At which biaxial strain in the (0001) plane does HfTi4Se7S3 (P3m1) have a mean nearest-neighbour distance of 2.5002 Å? A deviation of up to 0.0020 Å is accepted. The search uses r2SCAN+D3(BJ) calculations run in VASP. Only the settings -2.4, -1.2, 0, +1.2 and +2.4 % are available for runs.

The first run is made at 0 %. It gives 2.5189 Å. Status: the value is too high. Known relation: stretching a crystal usually moves its atoms apart. Next setting: -2.4 %. Result: 2.5004 Å. This lies within the tolerance. The search ends after two runs.